Finding the biaxial strain in the (10-10) plane that gives YScO3 (P6_3/mmc) a chosen band gap

We want to find the biaxial strain in the (10-10) plane at which YScO3 (P6_3/mmc) has a band gap of 3.286 eV, give or take 0.004 eV. To do so, we run calculations with PBE in Quantum ESPRESSO 7.5. It helps to keep in mind that the calculations cover just -1.2, 0, +1.2 and +2.4 %, and nothing beyond these settings.

The first run, at 0 %, gives 3.264 eV. The value is below the target, but from one run we cannot yet tell which way the setting should change. A second run at -1.2 % gives 3.285 eV. The value now falls within the accepted range around the target, so the search is complete after two runs.